Among 11 films that contain bismuth, a crystal with a work function of 3.8 eV, within 0.1 eV, is sought. The candidates are calculated individually with PBEsol in GPAW.

Values of the mean nearest-neighbour distance, known from earlier calculations, are listed for all candidates below.

```
candidate          crystal structure                     film  mean nearest-neighbour distance (Å)
ScInBiTe3(10-10)                   –   8 Å, Sc at the surface                                 2.88
BiAs(100)                       C2/m                   10.8 Å                                 2.70
GeBiTe2(11-20)                  R-3m                    4.1 Å                                 2.79
MgBi(11-20)                  WC type                    7.3 Å                                 3.05
Ta3BiAs2P3(100)                    –  12 Å, Bi at the surface                                 2.57
In2Bi(11-20)                   P-6m2                    8.1 Å                                 3.12
BiSb(11-20)                        –   9 Å, Sb at the surface                                 2.90
PbBi(110)                     P4/mmm                    4.9 Å                                 3.19
InAu2Bi(11-20)                 P-6m2                    8.8 Å                                 2.82
CsNa2Bi(110)                 Heusler                    8.6 Å                                 3.39
Ba3Zn6Bi2As4(101)                  –  12 Å, Bi at the surface                                 2.70
```

In earlier results for films that contain bismuth, the mean nearest-neighbour distance and the work function mostly move in opposite directions, so that a larger mean nearest-neighbour distance tends to accompany a smaller work function. This informs the choice of candidate. Calculation begins with Ta3BiAs2P3(100), which gives 4.5 eV. Since the value exceeds the target, the next candidate has a larger mean nearest-neighbour distance. This is ScInBiTe3(10-10) (2.88 Å), which yields 4.9 eV. ScInBiTe3(10-10) does not follow the expected trend: its result lies further from the target. This shows that mean nearest-neighbour distance is not all that counts. The search continues. Being too high, the last result points to a larger mean nearest-neighbour distance. PbBi(110), with 3.19 Å, is calculated next and gives 3.6 eV. A straight line through the last two results puts the target at a mean nearest-neighbour distance of about 3.14 Å. Of the remaining candidates, In2Bi(11-20) comes closest (3.12 Å), and it gives 3.8 eV. With this result inside the tolerance, the crystal is identified and the search stops.